Tuning the minimum direct gap of ZnS (zinc blende) by biaxial strain in the (001) plane

We search for the biaxial strain in the (001) plane that brings the minimum direct gap of ZnS (zinc blende) to 1.82 eV ± 0.01 eV, using PBE in GPAW. Only -1.2, 0, +1.2 and +2.4 % can be used as settings for the runs.

The search begins at 0 %, with a result of 2.02 eV. The value is above the target. To see the direction of change, the next run is at −1.2 %, which gives 2.03 eV. The change was in the wrong direction. A run at +1.2 %, on the opposite side, yields 1.92 eV. A linear estimate from the last two points gives about +3.4 %. The closest setting available, +2.4 %, gives 1.82 eV. That matches the target of 1.82 eV within the tolerance, and the search stops here.